Which of the crystals that contain indium has the wanted minimum direct gap

Using PBEsol+D3(BJ) in SIESTA 5.4.2, we calculate the minimum direct gap of 10 crystals that contain indium one at a time until one reaches 0.17 eV, within 0.02 eV. All structures had been relaxed with PBE+D3(BJ) before the properties were calculated with a different method.

The following list gives the known mean atomic mass for all candidates.

```
candidate	mean atomic mass (u)
In8Te2Se5S (Pm)	100
GaIn3Se4 (P3m1)	91
Ga3In3TeSe5 (Cm)	90
In2B4P3N3 (Amm2)	34
GaInS2 (P-3m1)	62
InSe (R3m)	97
InTe (R3m)	121
In6TeSe4S (Cm)	97
In4Te2SeS (P3m1)	103
GaInSeS (Cm)	74
```

Since earlier results for crystals that contain indium show that a higher mean atomic mass mostly comes with a smaller minimum direct gap, we choose the next candidate with this in mind.

The first candidate is In8Te2Se5S, whose minimum direct gap comes out at 0.21 eV. Since the result is above the target, we turn to a crystal with a higher mean atomic mass, namely In4Te2SeS (103 u). It gives 0.18 eV. This crystal satisfies the target of 0.17 eV, which ends the search.